## Finding a target transverse speed of sound among crystals of space group P4/mbm

We looked for a crystal among 14 crystals of space group P4/mbm whose transverse speed of sound is 5.53 km/s, within 0.20 km/s, calculating one candidate at a time using PBEsol in VASP.

Below are the candidates with their mean atomic mass, a property known in advance.

| candidate | mean atomic mass (u) |
|---|---|
| LiNbO3 | 30 |
| Ti2TaSi2 | 67 |
| LiLa2Rh2 | 98 |
| Ta3Ga2 | 136 |
| Ti2RuSi2 | 51 |
| LaB2C2 | 37 |
| YB2C2 | 27 |
| Ta3Be2 | 112 |
| ScB2C2 | 18 |
| Ti2IrSi2 | 69 |
| Cr3B2 | 36 |
| SrZrO3 | 45 |
| Cs2IF | 103 |
| SrTiO3 | 37 |

Earlier data on crystals of space group P4/mbm point the way here. Those with a higher mean atomic mass mostly show a lower transverse speed of sound.

1. Starting with LiLa2Rh2, the calculated transverse speed of sound is 1.45 km/s.
2. Since the value is too low, the next candidate should have a lower mean atomic mass. That is ScB2C2, at 18 u, and it yields 5.91 km/s.
3. A straight-line estimate through the last two results lands at a mean atomic mass of about 25 u. Since YB2C2, at 27 u, is closest among the rest, it was run next and gave 5.44 km/s.

That matches the target of 5.53 km/s, and the search ends with this crystal.